The question here is which pressure brings the mean nearest-neighbour distance of Mn3Ni7PdPt (Pmmm) to 2.495 Å, within 0.002 Å. We answer it with PET-OMat-S calculations in UPET 0.3.1. The choice is limited to the settings that can actually be calculated, namely 0, 1.5, 3 and 6 GPa.

We start at 0 GPa and get 2.527 Å.

The value so far is too high. Since pressure usually brings the atoms closer together, the next setting to try is 3 GPa, which gives 2.512 Å.

The last two runs, joined by a straight line, reach the target at roughly 6.4 GPa. So the next run is at 6 GPa, the nearest setting available, giving 2.496 Å.

That is within the tolerance, so the search ends here after three runs.